This page records a search for the thickness of a film with (001) faces that brings the ionisation energy of AlHO2 (Pa-3) to 8.174 eV (tolerance 0.010 eV), using HSE06@PBE as implemented in GPAW. The crystal structures used here had previously been relaxed with PBEsol. Results can be obtained at 4.8, 7.1, 9.5 and 11.9 Å, but not at intermediate or further settings.

At 4.8 Å, the initial calculation yields 8.086 eV.
The value from the first run, taken at an end of the range, was too low. Since the search cannot go further in that direction, it proceeds to 9.5 Å, where the value is 8.275 eV.
The target lies between the results at 4.8 Å and 9.5 Å, so the next run is at 7.1 Å, which gives 8.180 eV.
The result is within the tolerance, so no further runs are needed. The search required three runs in total.